Given 13 single layers, we look for one whose work function equals 5.0 eV within 0.1 eV, calculating candidates one by one with PBE+rVV10L in VASP. For each candidate, the mean nearest-neighbour distance from earlier calculations is:

| candidate | mean nearest-neighbour distance (Å) |
|---|---|
| Ta2SiTe2 | 2.6513 |
| TaSbSe4 | 2.6318 |
| ZrTiWS6 | 2.4472 |
| ZrTiMoS6 | 2.4522 |
| ZrTiTaS6 | 2.4684 |
| Ta2SiS2 | 2.5146 |
| VSbSe4 | 2.5609 |
| TaS2 | 2.4791 |
| ZrVSe4 | 2.5690 |
| VSnSe4 | 2.5553 |
| Ta2SiSe2 | 2.5675 |
| TaSe2 | 2.6101 |
| NbSbSe4 | 2.6345 |

Earlier results for single layers show that those with a larger mean nearest-neighbour distance mostly have a smaller work function. This guides the choice of the next candidate.

A first calculation, for Ta2SiSe2, yields a work function of 4.8 eV. This is too low, so a crystal with a smaller mean nearest-neighbour distance is tried next: Ta2SiS2, whose mean nearest-neighbour distance is 2.5146 Å. It gives 5.1 eV. The result meets the target of 5.0 eV, so this is the crystal that was looked for.